## The mean nearest-neighbour distance of In2AgAu6Pd (P3m1) as a function of pressure: locating a target value

Using PBE in the unnamed plane-wave code, we search for the pressure at which the mean nearest-neighbour distance of In2AgAu6Pd (P3m1) equals 2.7484 Å, give or take 0.0020 Å. Since calculations could be done at 0, 1, 2 and 4 GPa only, the question must be answered among these values.

The search opens with a run at 0 GPa, which gives 2.7587 Å.

With the value too high, the relevant fact is that pressure usually brings the atoms closer together. Accordingly the next run uses 1 GPa, giving 2.7492 Å.

That is close enough to 2.7484 Å, and the search stops after two runs.